**Picking a crystal by Fermi velocity from among crystals that contain bismuth**

We have 13 crystals that contain bismuth, and we want the one whose Fermi velocity comes to 7.98 ×10⁵ m/s, give or take 0.20 ×10⁵ m/s. Each candidate gets its own PBE+D3(BJ) calculation in CP2K.

Here is the mean atomic mass of each candidate, known before the search starts.

```
candidate    structure  mean atomic mass (u)
Ag2Bi           P6/mmm                141.57
HgBiO2            R-3m                110.39
BiSb         NiAs type                165.37
BiSe3              R3m                111.47
BiSb       zinc blende                165.37
AgAu2Bi          F-43m                177.70
AgAu2Bi          P-6m2                177.70
BiS3               R3m                 76.29
Zn2BiBr            R3m                104.91
BiTe3              R3m                147.94
InBi            P4/nmm                161.90
Cu3Bi            Fm-3m                 99.90
Ag2HgBi          F-43m                156.33
```

Earlier results give a useful rule for crystals that contain bismuth: where the mean atomic mass is higher, the Fermi velocity is mostly higher as well. We let this guide the choice.

Our first choice is BiS3, and we get 3.96 ×10⁵ m/s. As the result falls short of the target, BiTe3, with a higher mean atomic mass of 147.94 u, is calculated next and gives 7.61 ×10⁵ m/s. The linear estimate from the last two results is a mean atomic mass of about 155.20 u. We take Ag2HgBi (156.33 u), the closest one left, and get 8.06 ×10⁵ m/s. This is the crystal we were looking for, so the search ends here.